**The pressure that brings ZrIr2MoSi2 (Pmc2_1) to a chosen lattice parameter c**

Which pressure puts the lattice parameter c of ZrIr2MoSi2 (Pmc2_1) at 6.4223 Å, allowing 0.0040 Å either way? Runs with PBE in SIESTA 5.4.2 provide the answer. Runs were possible at a fixed set of values, namely 0, 2, 4 and 8 GPa.

At 0 GPa, the first calculation yields 6.4595 Å.

The value stands too high at this point. Because pressure usually shortens the lattice parameters, the right move is clear. The search goes to 4 GPa. There it finds 6.4201 Å.

This result is close enough to the target of 6.4223 Å. The search is over after two runs.